## The share of Ti replaced by Hf at which TiO2 (rutile) reaches the wanted density

The question was at which share of Ti replaced by Hf the density of TiO2 (rutile) reaches 7.0 g/cm³, to within 0.3 g/cm³. I've tried to answer it with SevenNet-l3i5 calculations in SevenNet 0.13.0. I should mention that I'm limited to 0, 25, 50, 75 and 100 %, and runs at any other setting aren't possible.

A first calculation at 100 % came out at 9.2 g/cm³.

The first run used a setting at one end of the range, and its result was too high. That leaves only the settings on one side, so I tried 50 % next, which gave 6.9 g/cm³.

That falls within the tolerance, so no further runs were needed.